We have 11 crystals that contain aluminium and want the one whose density is 3.33 g/cm³, give or take 0.30 g/cm³. Using OFR2 in VASP 6.6.1, we compute the density candidate by candidate. For each candidate we already know the mean atomic mass, shown in the table below.

```
candidate,mean atomic mass (u)
Ta2Al3 (I4/mmm),89
Zr3Al3PdRh2 (P-62m),74
AlB2N3 (P-4m2),15
Hf2Al3Ir (R-3m),105
Ti3Al3Co2IrRu3 (Imm2),70
Hf2Al3Ni (R-3m),83
AlRu (CsCl type),64
AlAs (NiAs type),51
Zr3Al3Ag2Pd (P-62m),75
AlRu7 (Fm-3m),92
AlGaAg2S4 (I-4),55
```

For crystals that contain aluminium, earlier results suggest a simple rule: a higher mean atomic mass mostly means a higher density. We follow it here.

Our first calculation, for Hf2Al3Ni, gives 8.67 g/cm³.

Since the result is above the target, we pick AlB2N3, with a lower mean atomic mass of 15 u. Result: 3.41 g/cm³.

Close enough to 3.33 g/cm³. This crystal is the one we were after.